We seek, among 8 crystals that contain zinc, a crystal whose minimum direct gap is 1.56 eV to within 0.10 eV. Each candidate is calculated in turn using BLYP in SIESTA 5.4.2. Values of volume per atom for the candidates, known from earlier calculations, are given in the table.

| candidate | structure | volume per atom (Å³) |
|---|---|---|
| ZnF2 | fluorite | 11.32 |
| Mg2ZnO3 | Immm | 10.10 |
| ZnSeO4 | Pnma | 13.50 |
| Zn5CdO6 | Cm | 13.55 |
| MgZn2O3 | P6_3mc | 12.70 |
| ZnO | P4_2/mnm | 13.17 |
| ZnSO4 | Pnma | 12.14 |
| MgZn5O6 | Cm | 12.78 |

In earlier results for crystals that contain zinc, crystals with a larger volume per atom mostly have a smaller minimum direct gap. This rule, which applies to crystals that contain zinc, directs the search. Start with ZnF2. The result is 4.21 eV. The result exceeds the target. We therefore choose Zn5CdO6, whose volume per atom is larger (13.55 Å³), and obtain 0.64 eV. Linear estimate from the last two points: a volume per atom of about 12.98 Å³. The closest remaining candidate is ZnO, at 13.17 Å³, which gives 0.96 eV. From the last two results, a linear estimate gives a volume per atom of roughly 12.46 Å³. Among the candidates left, MgZn2O3 is nearest with 12.70 Å³. The result is 1.54 eV. The search therefore ends with this crystal.